The aim is to find the biaxial strain in the (11-20) plane at which the volume per atom of CoCuSn2 (P-3m1) reaches 17.344 Å³, within 0.010 Å³. This is determined by calculations with PBEsol in SIESTA. Calculations are available only at the following settings: -1.5, -1, -0.5 and 0 %.

Starting at 0 %, the calculation returns 17.493 Å³.

It is known that stretching a crystal usually gives it more volume. As the value was too high, the search moved to −1 %, and the result was 17.337 Å³.

The deviation from the target is within the tolerance. The search therefore ends.

Interpolation between the runs gives about −0.955 % as the setting for exactly 17.344 Å³.